The question is at which pressure the Debye temperature of AlH3 (R-3c) reaches 993.2 K, to within 5.0 K. Calculations with Quantum ESPRESSO 7.5 at the PBEsol level are used to answer it. Calculations are, however, available only at 0, 1.5, 3, 4.5 and 6 GPa, so the answer must be drawn from these settings alone.

The calculation at 0 GPa returns 893.9 K. 1.5 GPa is taken next, because the first run, made at the outermost setting, returned a value that was too low and so left only one direction open. The value at 1.5 GPa is 924.4 K. Taking the last two results to lie on a straight line gives an estimate of about 4.9 GPa, and the run is made at the nearest available setting, 4.5 GPa. It gives 973.2 K. Drawing a straight line through the two most recent results, one expects the target at roughly 5.7 GPa. At 6 GPa, the nearest available setting, the value is 993.5 K. This agrees with the target of 993.2 K to within the tolerance, and the search ends after four runs.